This section searches 11 crystals that contain strontium for one with a bulk modulus of 48.68 GPa to within 6.00 GPa, calculating the bulk modulus of each candidate in turn with r2SCAN in VASP.

Table: formation energy of the candidates, from earlier calculations.

```
candidate,formation energy (eV/atom)
Sr2NbAlO6 (Fm-3m),-3.35
BaSrNbAlO6 (F-43m),-3.31
SrNi2O6 (P-31m),-1.19
SrSi2 (I4_1/amd),-0.41
SrMgO2 (P4/mmm),-2.61
Sr3SiS (Imma),-1.13
SrCuO2 (P4/mmm),-1.95
SrCd2Bi2 (P-3m1),-0.50
SrPt2O6 (P-31m),-1.15
SrAlSnH (P3m1),-0.55
SrSi2Ge2 (P-3m1),-0.13
```

In earlier results for crystals that contain strontium, formation energy and bulk modulus mostly move in opposite directions, with a higher formation energy corresponding to a lower bulk modulus. Candidates are chosen accordingly.

Run 1: SrPt2O6, bulk modulus 100.31 GPa. Since the result exceeds the target, the search turns to SrSi2Ge2, whose formation energy is higher, at -0.13 eV/atom. Its result is 52.13 GPa. With 52.13 GPa, SrSi2Ge2 lies within the tolerance. The search ends after two runs.